Finding a crystal with a chosen minimum direct gap among crystals that contain germanium

Out of 10 crystals that contain germanium, I looked for one with a minimum direct gap of 1.000 eV, within 0.200 eV. Each candidate was calculated in turn using GLLB-SC in GPAW 26.7.0. All structures had first been relaxed with r2SCAN, and these relaxed structures were then used for the calculations. The mean atomic mass of each candidate is already known and is listed in the table below.

\begin{tabular}{lrr}
\hline
candidate & structure & mean atomic mass (u) \\
\hline
SiGeO4 & P321 & 27.5 \\
CsGeCl3 & cubic perovskite & 62.4 \\
Zn2SiGeN4 & P2\_1 & 35.9 \\
Zr2SiGeO8 & Cm & 34.3 \\
Si2GeO6 & C2/c & 25.0 \\
Hf2SiGeO8 & Cmm2 & 48.8 \\
Ga4GeO8 & C2/m & 36.9 \\
GeO2 & rutile & 34.9 \\
RuGe & P2\_13 & 86.8 \\
SiGe & Cm & 50.4 \\
\hline
\end{tabular}

Among crystals that contain germanium, previous results show that the minimum direct gap is mostly smaller where the mean atomic mass is higher, so the choice was guided by the mean atomic mass.

The search started with Ga4GeO8, giving a minimum direct gap of 4.612 eV.

As this is too high, a crystal with a higher mean atomic mass was needed, and RuGe, at 86.8 u, gives 0.284 eV.

The value is below the target, so the next candidate has a lower mean atomic mass. This is CsGeCl3 (62.4 u), which gives 1.631 eV.

The search therefore ended without a match. On the basis of the results so far and the rule guiding the search, the crystal being sought should have a mean atomic mass between 62.4 u and 86.8 u, yet none of the untried candidates falls within that range. The closest result was that of CsGeCl3, at 1.631 eV.